# Cd3TeSeS (Imm2): the thickness of a film with (010) faces that gives a chosen band gap

The band gap of Cd3TeSeS (Imm2) should reach 1.162 eV within 0.030 eV. The thickness of a film with (010) faces is varied to find the point. Method: PW91, program: PySCF 2.15.1. Relaxation of the structures preceded these runs and used PBE. Calculations can be done for 4.4, 6.6, 8.9 and 11.1 Å and for no other settings.

First setting 11.1 Å. The value comes out as 1.060 eV. An extreme setting was used for the first run. The value it gave was too low. The search can only move one way from there. 6.6 Å came next. It gave 1.254 eV. Since the target is between the values at 6.6 Å and 11.1 Å, the run goes to 8.9 Å. It gives 1.173 eV. This lies within the tolerance. The search ends.